The mean nearest-neighbour distance of crystals that contain nitrogen and the search for a target value

The question in this part is which of 11 crystals that contain nitrogen has a mean nearest-neighbour distance of 1.988 Å, within 0.020 Å, where the mean nearest-neighbour distance is calculated for one candidate at a time with SevenNet-l3i5 in SevenNet. Each candidate is listed below together with its mean atomic mass, which was known in advance.

```
candidate,structure,mean atomic mass (u)
Ba2VPN4,P4mm,51.58
AlIn3N4,P3m1,53.43
B5SbN6,P3m1,21.65
Ga3InN4,P-4m2,47.50
MgSiN2,R-3m,20.10
ScAlN2,Pmc2_1,24.99
Y4AlInN6,Pmmm,48.46
In4AsN3,P-43m,72.03
ZrTaNb2N4,P3m1,64.25
YAl5N6,P3m1,25.65
CeN,rock salt,77.06
```

Since earlier results for crystals that contain nitrogen show that a higher mean atomic mass generally comes with a larger mean nearest-neighbour distance, this was used as a guide in the search.

The search begins with YAl5N6, for which the calculation gives 1.930 Å. This is too low, so the next candidate should have a higher mean atomic mass: Ga3InN4, with a mean atomic mass of 47.50 u, which gives 2.005 Å. That is within the tolerance, which identifies this crystal as the one being searched for.